**How to tune the density of MgZn2CdO4 (P3m1) through the biaxial strain in the (11-20) plane**

For MgZn2CdO4 (P3m1), we want to find the biaxial strain in the (11-20) plane at which the density comes to 5.050 g/cm³, within 0.010 g/cm³. We answer this with calculations using MACE-MPA-0 in MACE 0.3.16. We cannot choose any setting we like here. The only ones we can run are -1, 0, +1 and +2 %.

We begin at +1 %. This first run gives 5.081 g/cm³. At this point the result is too high. Here a basic fact helps us: stretching a crystal usually lowers its density. Following it, we choose +2 % for the next run and obtain 5.031 g/cm³. Between +1 % and +2 % there is no further setting to try, and the target of 5.050 g/cm³ falls between their results. Since neither lies within the tolerance, no setting matches. Of the two, +2 % comes closest, giving 5.031 g/cm³. Joining the two results by a straight line, we would reach the target at about +1.6 %.